At which biaxial strain in the (001) plane does the mean nearest-neighbour distance of YTi2S4I (P4/mmm) come to 2.4373 Å, to within 0.0020 Å? Calculations with r2SCAN in VASP 6.6.1 are used to answer this. Calculations are available only at the following settings: -3, -2, -1 and 0 %.

The first run, at 0 %, gives 2.4742 Å. So far the result is too high. It is known that stretching a crystal usually moves its atoms apart. The search therefore moves to −2 %, which yields 2.4422 Å. The last step moved the value in the right direction but not far enough, so the next run is made further on, at −3 %. It gives 2.4368 Å. This is close enough to the target of 2.4373 Å to satisfy the tolerance. The search therefore ends, having required three runs. If the runs are interpolated, a value of precisely 2.4373 Å corresponds to a setting of approximately −2.91 %.